Which strain along [100] under uniaxial stress yields the wanted mean nearest-neighbour distance in Li2ScTa (Pmm2)

Which strain along [100] under uniaxial stress gives Li2ScTa (Pmm2) a mean nearest-neighbour distance of 2.709 Å? A deviation of up to 0.001 Å is accepted. The mean nearest-neighbour distance is calculated with LDA in Quantum ESPRESSO 7.5. Runs are possible only at -0.75, 0, +0.75 and +1.5 %.

Start at 0 %. This gives 2.701 Å. So far the result is too low. We know that stretching a crystal usually moves its atoms apart. That points to +0.75 %, which gives 2.709 Å. That is within the tolerance, so no further run is needed. Total: two runs.